For ReWO6 (P4/mmm), the biaxial strain in the (110) plane is sought that brings the mean nearest-neighbour distance to 1.9038 Å, within 0.0020 Å, using WC calculations in SIESTA. No setting other than -3, -1.5, 0, +1.5 and +3 % can be run.

The search starts at 0 %, which gives 1.8831 Å. The current value is too low, and stretching a crystal usually moves its atoms apart. This points to +1.5 % as the next setting. It gives 1.8950 Å. A straight line through the last two runs reaches the target at about +2.6 %. The nearest available setting, +3 %, gives 1.9046 Å. The result lies close enough to 1.9038 Å, within the tolerance, and the search is complete.